Which of 16 crystals that contain indium has an effective electron mass of 0.231 mₑ, within 0.010 mₑ? Candidates are calculated one at a time with rev-vdW-DF2 using CP2K 2026.2.

For reference, the table gives the band gap of all candidates. The numbers are from earlier calculations.

```
candidate     structure  band gap (eV)
AlIn3N4            R-3m           0.51
ZnIn2Se4            I-4           0.81
AlIn4P5             R3m           0.67
Y3Al2InN6          P31m           1.10
InP         zinc blende           0.32
ScInN2             Amm2           0.81
Al2In2SbP3         Amm2           0.42
Al5InP6            P3m1           1.38
Al2Ga3InN6         P31m           1.92
ScInN2             Cmmm           0.92
Al3InSbP3          Pmm2           0.92
AlGaIn2Te4         P3m1           0.39
InCl             I4/mmm           1.57
ScInN2              R3m           0.88
InBrO              Pmmn           1.80
ScInN2            I-42d           1.77
```

Earlier results for crystals that contain indium show a trend. Those with a larger band gap mostly have a larger effective electron mass. This trend guides the choice of candidates.

Candidate one is InBrO. Its calculated effective electron mass is 0.242 mₑ.

The result is above the target. The next candidate should have a smaller band gap. That is ScInN2 (I-42d), at 1.77 eV, which gives 0.480 mₑ.

The result for ScInN2 (I-42d) moved away from the target, against the rule of thumb. So the band gap is not all that counts. The search goes on. To bring the value down, the next candidate is ZnIn2Se4, whose band gap is smaller at 0.81 eV. The result is 0.094 mₑ.

A linear estimate from the last two results points to a band gap near 1.15 eV. The closest remaining candidate is Y3Al2InN6 (1.10 eV). Its result is 0.230 mₑ.

This crystal meets the target. No further candidates were checked.